Which of 11 crystals that contain titanium had a formation energy of -2.716 eV/atom, within 0.090 eV/atom? To find out, we calculated the formation energy of one candidate at a time, using r2SCAN in VASP.

We began by looking up the mean nearest-neighbour distance of each candidate, which earlier calculations had already provided. These values are collected here.

<table>
<tr><th>candidate</th><th>mean nearest-neighbour distance (Å)</th></tr>
<tr><td>HfTiN2 (P-6m2)</td><td>2.1841</td></tr>
<tr><td>TiV4Si3 (I4/mcm)</td><td>2.4560</td></tr>
<tr><td>TiZnO3 (R-3)</td><td>1.9077</td></tr>
<tr><td>HfTiTa2Si8 (Pm)</td><td>2.5153</td></tr>
<tr><td>Ti4VC2N3 (R3m)</td><td>2.1050</td></tr>
<tr><td>Ti2SnPb3O9 (Cm)</td><td>2.0325</td></tr>
<tr><td>Ti2AlCu (P4/mmm)</td><td>2.7328</td></tr>
<tr><td>TiCo2PtSi4 (Pm)</td><td>2.3277</td></tr>
<tr><td>HfTiSiGe (Pm)</td><td>2.5689</td></tr>
<tr><td>Ti3TaSi4 (Pmmm)</td><td>2.5958</td></tr>
<tr><td>TiCoF6 (Fm-3m)</td><td>1.8920</td></tr>
</table>

Our choice was guided by earlier results for crystals that contain titanium. In those, a larger mean nearest-neighbour distance had mostly come with a higher formation energy.

Our first calculation was for HfTiTa2Si8, which gave -0.393 eV/atom. The last value was too high, so we looked for a smaller mean nearest-neighbour distance. With 1.8920 Å, TiCoF6 fit, and it gave -3.103 eV/atom. We drew a straight line through the last two results. It reached the target at a mean nearest-neighbour distance of about 1.9810 Å, so we took Ti2SnPb3O9, the closest remaining candidate at 2.0325 Å. It gave -2.252 eV/atom. From a linear estimate through the last two points, the target lay near a mean nearest-neighbour distance of 1.9559 Å. The nearest candidate left was TiZnO3, with 1.9077 Å. Its result was -2.692 eV/atom. Its result fell within the tolerance of the target, and we ended the search after four runs.